Using PET-OMat-S in UPET 0.3.1, we calculate the mean nearest-neighbour distance of GaAlAs2 (Cm) at several settings of the biaxial strain in the (001) plane, looking for the one that gives 2.476 Å within 0.002 Å. Runs are available at -1, 0, +1 and +2 % and at no other settings.

A first calculation at 0 % yields 2.482 Å. A value that is too high can be corrected with some basic physics: stretching a crystal usually moves its atoms apart. So we move to −1 %. This gives 2.471 Å. No setting reaches the target within the tolerance. The target of 2.476 Å lies between the results for the neighbouring settings −1 % and 0 %, but neither result is close enough. The closest is −1 %, with 2.471 Å. A straight line between the two results reaches the target at about −0.5 %.